This page records a search for the pressure that brings the lattice parameter c of YScGaN3 (Imm2) to 9.4779 Å (tolerance 0.0070 Å), using r2SCAN in VASP 6.6.1. Runs are possible at 0, 2.5, 5, 7.5 and 10 GPa and at no other settings.

I began with 0 GPa and got 9.5543 Å.
The result so far is too high. Since pressure usually shortens the lattice parameters, I moved to 5 GPa, which gives 9.4812 Å.
That is within the tolerance, so the search ends here.